Finding the pressure that gives La2BeSb2Te (P-6m2) a chosen lattice parameter a

Goal: find the pressure at which the lattice parameter a of La2BeSb2Te (P-6m2) equals 4.6252 Å to within 0.0200 Å. Method: PBE calculations in the unnamed plane-wave code. Only the following settings can be used in a run: 0, 1.5, 3 and 6 GPa.

The first run, at 0 GPa, gives 4.7893 Å.

The next run uses 3 GPa and gives 4.6115 Å. This choice follows from two facts: the value so far is too high, and pressure usually shortens the lattice parameters.

This result is within the tolerance, and the search ends after two runs.

An interpolation between the runs places exactly 4.6252 Å at about 2.77 GPa.